## Tuning the ionisation energy of CdGeN2 (Pna2_1) through the thickness of a film with (010) faces

The question was what thickness of a film with (010) faces brings the ionisation energy of CdGeN2 (Pna2_1) to 5.749 eV, give or take 0.008 eV. I searched for the answer with r2SCAN in the unnamed code. I can't choose the setting freely. The runs can be done at 3.4, 6.9, 10.3 and 13.7 Å and at no other values.

My first run, at 10.3 Å, gave 5.903 eV. That is too high, and from one run I couldn't tell which way to go, so I tried 3.4 Å next. It gave 5.752 eV. That falls within the tolerance, so I did not need further runs. It took two runs in all.